## Lattice parameter a of TiO2 (I4_1/amd) as a function of pressure

At which pressure does the lattice parameter a of TiO2 (I4_1/amd) reach 3.757 Å, within 0.001 Å? Calculations with PBEsol in Quantum ESPRESSO are used to find out. The available settings are limited to 0, 2, 4 and 6 GPa.

The search opens with a run at 0 GPa. The result is 3.773 Å. 2 GPa comes next, because the value is too high and pressure usually shortens the lattice parameters. This run gives 3.767 Å.

By a linear estimate from the last two points, the target sits at about 5.3 GPa. The run at 6 GPa, the closest available, gives 3.757 Å. Close enough to 3.757 Å, so no further runs are needed.